### Selecting from crystals of space group Imm2 by volume per atom

The task: find which of 13 crystals of space group Imm2 reaches a volume per atom of 22.233 Å³, within 0.800 Å³, calculating one candidate at a time with PET-MAD-S 1.6 in UPET 0.3.1. The mean atomic mass of each candidate is already known:

| candidate | mean atomic mass (u) |
|---|---|
| Al2InP3 | 43.6 |
| RbSrBi | 127.4 |
| Sc4Cu4Se7S | 63.7 |
| BaSrPb2O6 | 73.5 |
| LiRh3 | 78.9 |
| Sc2Ga3Sb5 | 90.8 |
| NaLiC2 | 13.5 |
| Ga2InSbAs2 | 87.6 |
| Si2Ge | 42.9 |
| GeSn3Pb2 | 140.5 |
| AlGaInAs3 | 72.7 |
| GaInBSb3 | 93.4 |
| Ga5SbAs2P2 | 68.2 |

For crystals of space group Imm2, earlier results link a higher mean atomic mass to a larger volume per atom in most cases, which guides the choice of candidate.

The first result, for NaLiC2, is 15.299 Å³. Too low. Moving to a higher mean atomic mass, the next candidate is Al2InP3 (43.6 u), which yields 22.100 Å³. That meets the target of 22.233 Å³, and the search stops after two runs.